Using DFTB+ with non-SCC DFTB, a series of runs is made to locate the pressure at which the density of SiC (R3m) matches 3.20 g/cm³ to within 0.01 g/cm³. Only the settings 0, 1.5, 3 and 6 GPa are available for these runs.

Run one is made at 1.5 GPa and gives 3.18 g/cm³. The value so far is too low. Since pressure raises the density, the next setting lies on the side this indicates, and 3 GPa gives 3.20 g/cm³. The target is reached to within tolerance, and the search ends.